A target electron affinity among films that contain sulfur

Target: an electron affinity of 0.96 eV, within 0.08 eV. Candidates: 8 films that contain sulfur. Each is calculated in turn with TPSS in VASP. Before these calculations, each structure was relaxed with PBE. From earlier calculations, the band gap is known for every candidate:

| candidate | crystal structure | film | band gap (eV) |
|---|---|---|---|
| SnPb2S3(010) | P2_1/m | 4.2 Å | 1.73 |
| CdS(10-10) | P6_3mc | 10.9 Å | 1.32 |
| SnS2(001) | Fd-3m | 13.2 Å | 0.95 |
| Mg5TeSe3S(100) | Imm2 | 4.3 Å | 2.77 |
| Zr3Ti3S4O8(001) | – | 8 Å, S at the surface | 1.54 |
| SiS2(110) | I-42d | 7.6 Å | 2.51 |
| Pb2TeS(110) | P4/mmm | 9.5 Å | 0.37 |
| Li2S(111) | antifluorite | 9.9 Å | 3.77 |

The choice is guided by earlier results for films that contain sulfur: where the band gap is larger, the electron affinity is mostly smaller.

For Mg5TeSe3S(100), the first candidate, the electron affinity comes out as 2.98 eV. Too high. Next comes Li2S(111), with a larger band gap of 3.77 eV. Result: 0.95 eV. A match. Search finished after two runs.